Tuning the band gap of Ba2LaTaO6 (R-3) through the pressure

This section asks which pressure gives Ba2LaTaO6 (R-3) a band gap of 3.688 eV, within 0.006 eV. Each run is a PBE calculation in SIESTA. Runs are only possible at the following settings: 0, 4, 8 and 16 GPa.

The search begins at 16 GPa, with a result of 3.710 eV. Next came 4 GPa, which gave 3.652 eV. It was chosen because the first run, made at the outermost setting, had produced a value that was too high, leaving only the settings on one side. From a linear estimate based on the last two runs, the target lies at about 11.4 GPa. Running at 8 GPa, the nearest available setting, yields 3.687 eV. With the result inside the tolerance around the target of 3.688 eV, the search is complete.

All runs mentioned above appear in the table below, arranged in the order in which they were performed.

```
pressure (GPa)	band gap (eV)
16	3.710
4	3.652
8	3.687
```